## Which biaxial strain in the (010) plane gives YTlSeO (Pmm2) the wanted density

We look for the biaxial strain in the (010) plane that brings the density of YTlSeO (Pmm2) to 5.50 g/cm³ (tolerance 0.01 g/cm³), calculating with PBE in GPAW 26.7.0. The calculations can be run at -0.8, 0, +0.8 and +1.6 % and at no other settings.

The first run, at +0.8 %, gives 5.41 g/cm³. The current result is too low, and stretching a crystal usually lowers its density. The search therefore moves to 0 % and obtains 5.46 g/cm³. From a linear estimate the target lies at about -0.64 %. Running at the nearest setting, -0.8 %, yields 5.50 g/cm³. This meets the target of 5.50 g/cm³ within tolerance, and the search ends after three runs in total.

For reference, the runs described above are listed here in order of execution.

```json
[
  {"strain (%)": 0.8, "density (g/cm³)": 5.41},
  {"strain (%)": 0, "density (g/cm³)": 5.46},
  {"strain (%)": -0.8, "density (g/cm³)": 5.50}
]
```